### Films with (100) faces selected by their electron affinity

One by one, 15 films with (100) faces are calculated with rev-vdW-DF2 in CP2K 2026.2, with the goal of finding an electron affinity of 3.742 eV within 0.090 eV. The geometries were taken from an earlier relaxation with PBEsol.

Earlier calculations give the band gap of each candidate, as listed in the following table.

\begin{tabular}{lrrr}
\hline
candidate & crystal structure & film & band gap (eV) \\
\hline
Cd5TeSe2S2(100) & Imm2 & 8.6 Å & 1.49 \\
BaCu2PbO3(100) & – & 13 Å, Pb at the surface & 1.05 \\
ZrHfO4(100) & Pmmn & 3.6 Å & 3.64 \\
Cu2GeTe3(100) & Imm2 & 4.3 Å & 0.47 \\
BaCu2S2(100) & I4/mmm & 7.7 Å & 0.42 \\
SiGe(100) & Iba2 & 6.8 Å, H-capped & 0.61 \\
In5As4P(100) & I-4 & 19.1 Å & 0.55 \\
HfO2(100) & P4\_2/nmc & 5.4 Å & 2.61 \\
BaAl2Te4(100) & I422 & 16.9 Å & 1.66 \\
BaCaCu2O3(100) & – & 13 Å, Ca at the surface & 1.58 \\
Sc3In2N5(100) & C2/m & 18.6 Å & 0.18 \\
ZnSb2O6(100) & P4\_2/mnm & 7.0 Å & 1.53 \\
GaInS2(100) & Pmn2\_1 & 3.8 Å & 1.19 \\
Ba2Cu2O3(100) & – & 13 Å, Ba at the surface & 1.74 \\
BaSrCu2O3(100) & – & 13 Å, Sr at the surface & 1.64 \\
\hline
\end{tabular}

Among films with (100) faces, a larger band gap has mostly gone together with a smaller electron affinity in earlier results, and the search makes use of this.

The first candidate is BaSrCu2O3(100), and its electron affinity comes out as 2.476 eV.

Since the value is too low, we move to a crystal with a smaller band gap, namely SiGe(100) at 0.61 eV. Its result is 3.788 eV.

Since this result falls within the tolerance, this is the crystal that was sought, found after two runs.